Runs with HSE06@PBE in GPAW determine at which thickness of a film with (110) faces the band gap of ZnSe (zinc blende) equals 2.93 eV, within 0.01 eV. Before these calculations, we relax all crystal structures with r2SCAN. We can run calculations only at 6, 8, 10 and 12 Å.

A first run at 12 Å returns 2.68 eV.

An extreme setting gives the first value, and that value is too low. The search therefore continues on the one remaining side with 8 Å, which returns 2.87 eV.

Since the last step did not go far enough, the next run lies beyond it, at 6 Å, and gives 2.92 eV.

This lies within the tolerance of the target, so the search ends here.